# Finding the share of Cs replaced by Rb that gives Cs2LiInCl6 (R-3m) a set mean nearest-neighbour distance

We calculate the mean nearest-neighbour distance of Cs2LiInCl6 (R-3m) with PBEsol in VASP at several values of the share of Cs replaced by Rb until it equals 2.7306 Å within 0.0010 Å. Only the settings 0, 25, 50, 75 and 100 % are available for runs.

The run at 0 % comes out at 2.7438 Å. With the extreme setting the value is too high, which leaves settings on one side only. 25 % comes next and gives 2.7380 Å. A linear estimate puts the target at about 57 %, so 50 % is next and gives 2.7309 Å. The target of 2.7306 Å is met within the tolerance, and the search stops here.